To find a crystal among 14 crystals that contain silicon with a formation energy of -3.1223 eV/atom (within 0.1000 eV/atom), I calculated candidates one at a time using MACE-MPA-0 in MACE.

The table below lists the mean nearest-neighbour distance of each candidate, as known from earlier calculations.

<table>
<tr><th>candidate</th><th>mean nearest-neighbour distance (Å)</th></tr>
<tr><td>Lu2TaNbSi4O16 (P-4m2)</td><td>1.7275</td></tr>
<tr><td>CaHfSi2 (Amm2)</td><td>2.6326</td></tr>
<tr><td>LuScSi2O7 (C2)</td><td>1.7349</td></tr>
<tr><td>Si2GeSnO8 (Cmm2)</td><td>1.8245</td></tr>
<tr><td>Si7C (Pm)</td><td>2.1722</td></tr>
<tr><td>Hf2Si3GeN8 (Pm)</td><td>1.8046</td></tr>
<tr><td>Co3Mo3SiGe2 (P-6)</td><td>2.3888</td></tr>
<tr><td>Ir2SiGe (P2_1/m)</td><td>2.4566</td></tr>
<tr><td>Ti3Co2Ni2Si5 (Pmm2)</td><td>2.3657</td></tr>
<tr><td>HfBeSi (P6_3/mmc)</td><td>2.3400</td></tr>
<tr><td>MgSiAsP (I2_12_12_1)</td><td>2.3707</td></tr>
<tr><td>Ti3Co3Si2Sn (P-62m)</td><td>2.4042</td></tr>
<tr><td>Ti2PdPtSi2 (Pmn2_1)</td><td>2.4953</td></tr>
<tr><td>TiTaSi4 (C2/m)</td><td>2.4940</td></tr>
</table>

Earlier results for crystals that contain silicon show that those with a larger mean nearest-neighbour distance mostly have a higher formation energy, which helps guide the choice.

1. First up is Ti3Co3Si2Sn, which gives -0.6265 eV/atom.
2. To bring the value down, Lu2TaNbSi4O16 is next, as its mean nearest-neighbour distance is smaller (1.7275 Å). The result is -3.1052 eV/atom.

This crystal matches -3.1223 eV/atom within tolerance, which ends the search.